We want to find the biaxial strain in the (0001) plane at which TaN (WC type) has a density of 15.236 g/cm³, with a tolerance of 0.040 g/cm³. To do this, we run PBEsol calculations in Quantum ESPRESSO 7.5 at several settings. Only a fixed set of settings is available for the runs, namely -3, -2, -1 and 0 %.

A first run at -2 % returns 15.741 g/cm³.
The result so far is too high. Since stretching a crystal usually lowers its density, the next setting should lie on the side that corrects this, so we ran -1 %, which gave 15.488 g/cm³.
A linear estimate from the last two runs puts the target at roughly 0.0 %. The nearest setting available is 0 %, and the run there yields 15.235 g/cm³.
This meets the target within the tolerance, and the search stops here. All together, three runs were made.

The table below lists every run described above, in the order in which it was made.

```
strain (%)	density (g/cm³)
-2	15.741
-1	15.488
0	15.235
```